We seek the share of Nb replaced by V at which TaNbN (Cm) has a density of 12.109 g/cm³ (tolerance 0.030 g/cm³). The density is calculated with PBEsol, using VASP 6.6.1. We may carry out runs at 0, 33.3, 66.7 and 100 % and at no intermediate or additional settings.

A first calculation at 100 % yields 11.584 g/cm³.
Since the first run was already at an end of the range and came out too low, all remaining settings lie on one side. 33.3 % is next and gives 11.943 g/cm³.
A linear estimate from the last two runs puts the target near 2 %. We take the closest setting, 0 %, and obtain 12.120 g/cm³.
The result agrees with the target of 12.109 g/cm³ within the tolerance, so no further runs are needed.